Determination of the biaxial strain in the (0001) plane at which InAgAu3 (P3m1) reaches a target strain normal to the plane

Objective: find the biaxial strain in the (0001) plane at which the strain normal to the plane of InAgAu3 (P3m1) reaches -1.6 % within 0.2 %. Each run is an LDA calculation in SIESTA 5.4.2. Runs are available only at the following settings: -2, -1, +1 and +2 %.

The first run is made at -1 % and gives 0.9 %. Because a crystal that is stretched in a plane usually gets thinner across it, and the value obtained so far is too high, the search moves to +1 %. This run gives -0.8 %. A straight line through the two most recent results crosses the target at approximately +1.9 %. Calculated at +2 %: -1.5 %. The search is terminated: the tolerance is satisfied after three runs.